Using PBEsol in Quantum ESPRESSO 7.5, we calculated the minimum optical phonon frequency for one candidate at a time in order to find which of 14 crystals with the antifluorite structure reaches 271.2 cm⁻¹ within 10.0 cm⁻¹.

Prior calculations have established the volume per atom of all the candidates, and we summarise them as follows.

```json
[
  {"candidate": "Al2Au", "volume per atom (Å³)": 18.0},
  {"candidate": "Al2Pd", "volume per atom (Å³)": 17.0},
  {"candidate": "Na2S", "volume per atom (Å³)": 23.0},
  {"candidate": "Al2Ni", "volume per atom (Å³)": 14.9},
  {"candidate": "K2S", "volume per atom (Å³)": 32.5},
  {"candidate": "Al2Pt", "volume per atom (Å³)": 17.1},
  {"candidate": "Be2C", "volume per atom (Å³)": 6.7},
  {"candidate": "Rb2O", "volume per atom (Å³)": 24.9},
  {"candidate": "Ta2Ni", "volume per atom (Å³)": 16.9},
  {"candidate": "Mg2Sn", "volume per atom (Å³)": 25.4},
  {"candidate": "Mg2C", "volume per atom (Å³)": 13.3},
  {"candidate": "Al2Cu", "volume per atom (Å³)": 15.6},
  {"candidate": "Rb2Te", "volume per atom (Å³)": 49.9},
  {"candidate": "Li2Te", "volume per atom (Å³)": 22.3}
]
```

The selection relied on a trend seen in earlier results for crystals with the antifluorite structure, in which a larger volume per atom usually accompanies a lower minimum optical phonon frequency.

1. K2S was calculated first, with a minimum optical phonon frequency of 128.7 cm⁻¹.
2. To raise the value, a candidate with a smaller volume per atom was selected. Li2Te, with 22.3 Å³, gave 258.6 cm⁻¹.
3. The result lies below the target. The next candidate, Al2Au, has a smaller volume per atom (18.0 Å³) and gave 229.2 cm⁻¹.
4. Contrary to the rule of thumb, the value for Al2Au lies further from the target, so the volume per atom is not all that matters. The search was continued. With the result below the target, the search moved to Al2Ni, whose volume per atom is smaller at 14.9 Å³, and obtained 278.9 cm⁻¹.

As the value lies within the tolerance, this is the crystal sought, found after four runs.